Which of 11 crystals of three elements has a density of 7.750 g/cm³, within 0.200 g/cm³? The density is calculated for one candidate at a time, with rVV10 in Quantum ESPRESSO.

For all candidates, the mean atomic mass is known in advance. The values are as follows.

| candidate | structure | mean atomic mass (u) |
|---|---|---|
| ZnPbO2 | P4mm | 76.1 |
| AlGa2N3 | P3m1 | 34.7 |
| AlGa2As3 | P3m1 | 65.2 |
| B2AsN | P-3m1 | 27.6 |
| NaYF4 | R-3m | 31.3 |
| Nb2GaC | P6_3/mmc | 66.9 |
| ZrNCl | Pmmn | 46.9 |
| LiTaO3 | P4/mbm | 47.2 |
| AlInP2 | P-4m2 | 50.9 |
| VWN2 | P-6m2 | 65.7 |
| CuSnO2 | P4mm | 53.6 |

For crystals of three elements, earlier results link a higher mean atomic mass with a higher density in most cases. The choice of the next candidate followed this rule. The first candidate is LiTaO3. Its density is 6.721 g/cm³. This is too low. A crystal with a higher mean atomic mass is next. This is CuSnO2, with a mean atomic mass of 53.6 u. It gives 5.668 g/cm³. CuSnO2 does not follow the rule of thumb. Its result lies further from the target. Other factors besides the mean atomic mass play a part. The search continues. Since the result falls short of the target, the next candidate should have a higher mean atomic mass. Nb2GaC is chosen (66.9 u), and 7.499 g/cm³ is obtained. The value is too low. The search moves to a higher mean atomic mass. ZnPbO2, with 76.1 u, gives 7.687 g/cm³. This crystal is therefore the one sought.